This search covers 11 crystals of space group P-4m2 that contain antimony. The target is a density of 7.54 g/cm³, with a tolerance of 0.20 g/cm³, and I calculate the candidates singly with PET-OMat-S in UPET. The following table lists the known mean atomic mass for each candidate.

| candidate | mean atomic mass (u) |
|---|---|
| AlSbP2 | 53 |
| GaAlSb2 | 85 |
| La2MoSbSe2 | 109 |
| Ga3Sb2As | 88 |
| SrHfBi4Sb2 | 168 |
| In6Sb5P | 111 |
| La2CuRuSb4 | 116 |
| Hf2AgSb3 | 138 |
| BSbP2 | 49 |
| La2AgAuSb4 | 134 |
| Ca2AgAuSb4 | 109 |

Earlier results for crystals of space group P-4m2 that contain antimony indicate that the density tends to be higher when the mean atomic mass is higher, so I chose candidates with this in mind.

I started with GaAlSb2. Its density comes out as 4.69 g/cm³. The value is too low. So the next pick is Hf2AgSb3, whose mean atomic mass is higher, at 138 u. It gives 9.99 g/cm³. Drawing a straight line through the two latest results suggests a mean atomic mass of roughly 114 u. The closest remaining crystal is La2CuRuSb4, at 116 u, which yields 7.60 g/cm³. I therefore ended the search here, since this is the crystal I set out to find.